The aim is to identify, among 8 crystals that contain barium, one whose band gap equals 5.878 eV within 0.200 eV. Each candidate is calculated separately in GPAW using LDA. All structures used here were previously relaxed with HSE06. The table below gives the known mean atomic mass for every candidate.

```
candidate,structure,mean atomic mass (u)
Ba2SrS3,Immm,76
Ba2Ca2BiAsS,I4mm,96
Ba2TaBiO6,C2/m,76
BaGeF6,R-3m,40
BaSiF6,R-3m,35
BaSnF6,R-3m,46
BaSrScBiO6,R3,57
Ba4BiPO,I4mm,115
```

The search is guided by earlier results for crystals that contain barium: in these, a higher mean atomic mass is mostly accompanied by a smaller band gap. For the first candidate, BaSiF6, the calculation yields 7.339 eV. That is too high, so the next candidate has a higher mean atomic mass: BaSnF6, at 46 u. It gives 4.944 eV. The straight line defined by the last two results meets the target at a mean atomic mass of approximately 42 u. The next calculation is therefore for BaGeF6, whose mean atomic mass of 40 u is the closest available, and it gives 5.770 eV. With this result inside the tolerance, the crystal sought has been found after three runs.